This search looks for the strain along [100] under uniaxial stress that brings the density of W3MoO12 (I4mm) to 6.336 g/cm³, to within 0.008 g/cm³, using PET-OMAD-S in UPET 0.3.1. Runs are available at -2.4, -1.2, 0, +1.2 and +2.4 % and at no other settings.

The search begins at 0 %, where the result is 6.257 g/cm³.

It is known that stretching a crystal usually lowers its density. Since the value found so far is too low, the search shifts accordingly to -2.4 %, where the result is 6.332 g/cm³.

This is within the tolerance of the target value, so no further runs are needed.